The band gap of SnO2 (rutile) should come to 0.53 eV (tolerance 0.02 eV). The biaxial strain in the (100) plane is varied, and each setting is calculated with PBEsol in GPAW. Before these calculations, all structures had been relaxed using r2SCAN. We can set up runs at -1, 0, +1 and +2 % and at no other setting.

Run 1, at +1 %, yields 0.62 eV.

With the value above target, the next run goes to +2 % to see the trend. It gives 0.53 eV. This meets the target of 0.53 eV. Search ends.